Calculations with PBEsol in GPAW were used to find the biaxial strain in the (100) plane that brings the volume per atom of Sc2AlN3 (C2/c) to 10.53 Å³ within 0.01 Å³. The computed settings are restricted to 0, +0.5, +1 and +1.5 %.

At +0.5 %, the first calculation yields 10.38 Å³. The result is too low. The side of the next step is fixed by the fact that stretching a crystal usually gives it more volume, and the run at +1.5 % gave 10.54 Å³. The result agrees with the target of 10.53 Å³ within the tolerance, so no further runs were made.